The goal is a band gap of 0.50 eV for Sc2AlN3 (P-3m1), within 0.01 eV. We look for the strain along [0001] under uniaxial stress that gives it. The runs use PBE in CP2K. The catch is that runs exist for -1.2, 0, +1.2 and +2.4 % and for nothing in between.

The first run is at 0 %. It gives 0.39 eV. The result is too low. We need a second point to see the trend. At +1.2 % we get 0.44 eV. A linear estimate from the last two points puts the target near +2.6 %. We run at +2.4 %, the closest available setting. That gives 0.49 eV. That result falls inside the tolerance. The search ends here, with three runs in total.

The table below lists every run described so far. They appear in the order in which they were done.

```
strain (%)  band gap (eV)
0                    0.39
1.2                  0.44
2.4                  0.49
```